Calculations with rSCAN in GPAW are made for one candidate at a time to find which of 14 crystals that contain indium has a minimum direct gap of 1.08 eV to within 0.10 eV. The crystal structures were relaxed with PBEsol beforehand.

The known mean atomic mass of each candidate is listed below.

| candidate | structure | mean atomic mass (u) |
|---|---|---|
| ScGaIn2O6 | R3 | 44.0 |
| Sc2GaInO6 | P-3m1 | 37.0 |
| InCuSi2O6 | C2/c | 33.1 |
| GaInCu2S4 | I-4 | 55.0 |
| ScGa2InO6 | P-3m1 | 39.5 |
| AlGaInAs3 | Imm2 | 72.7 |
| InN | rock salt | 64.4 |
| GaIn2BiO6 | R3 | 60.4 |
| ScGa2InO6 | Cm | 39.5 |
| ZnIn4CdO8 | F-43m | 54.6 |
| ScAl2InO6 | R3 | 31.0 |
| Al2GaInN4 | P-42m | 36.8 |
| InAlN2 | R3m | 42.5 |
| In3SbAsP | Cm | 95.4 |

Earlier results for crystals that contain indium show that those with a higher mean atomic mass mostly have a smaller minimum direct gap. This guides the choice of candidates.

Starting with ZnIn4CdO8, the calculated minimum direct gap is 1.72 eV.

Too high. Moving to a higher mean atomic mass, InN (64.4 u) is calculated and yields 1.31 eV.

A straight line through the last two results puts the target at a mean atomic mass of about 69.9 u. Of the remaining candidates, AlGaInAs3 (72.7 u) is nearest. It gives 0.97 eV.

Result of three runs: the target of 1.08 eV was not reached. According to the data collected and the rule used to choose candidates, the wanted crystal should have its mean atomic mass between 64.4 u and 72.7 u. No untried candidate lies in that interval. The nearest value was 0.97 eV, for AlGaInAs3.